The question to be answered is at which biaxial strain in the (100) plane the strain normal to the plane of AlB2N3 (I-4m2) reaches -0.29 %, within 0.03 %. It is answered by calculations with PBEsol in Quantum ESPRESSO. It is assumed that runs are possible at -1, -0.5, +0.5 and +1 % and at no other settings.

The first run, at -1 %, gives 0.34 %. The next setting is fixed by the observation that a crystal that is stretched in a plane usually gets thinner across it. As the present value is too high, the run is made at +0.5 %. It gives -0.15 %. If the last two points are joined by a straight line, the target is met at roughly +0.93 %. At +1 %, the nearest setting that can be used, the result is -0.30 %. This is within the tolerance, and the search is ended.